At what strain along [1-100] under uniaxial stress does the volume per atom of MoS2 (P6_3/mmc) come to 17.688 Å³, within 0.020 Å³? To find out, we ran rev-vdW-DF2 calculations in Quantum ESPRESSO at several settings. The calculations can only be carried out at -3, -2, -1 and 0 %, so the answer has to come from among these settings.

The first run, at 0 %, gives 17.914 Å³.
Our current value is too high. Physics points the way here: stretching a crystal usually gives it more volume. Following that, we moved to -2 % and obtained 17.701 Å³.
With that, the result sits within the tolerance of the target, and the search closes after two runs.